## Finding the pressure that gives Ba2HfTiO6 (P4/mmm) a target band gap

This brief looks for the pressure at which Ba2HfTiO6 (P4/mmm) has a band gap of 1.816 eV, to within 0.006 eV. The calculations use PBEsol and are run with SIESTA. Structural relaxation was done beforehand, with PBE. For reference, the available settings are 0, 2.5, 5, 7.5 and 10 GPa, and no others.

A first run is made at 0 GPa. The result is 1.717 eV. Since the first run already used the outermost setting and fell short, only one side of the range is left to try. With 5 GPa, the value comes out at 1.783 eV. A linear estimate from the last two runs puts the target near 7.5 GPa. The closest setting that can be used is 7.5 GPa, and it gives 1.813 eV. With this, the target of 1.816 eV is reached within the tolerance, and no further runs are needed.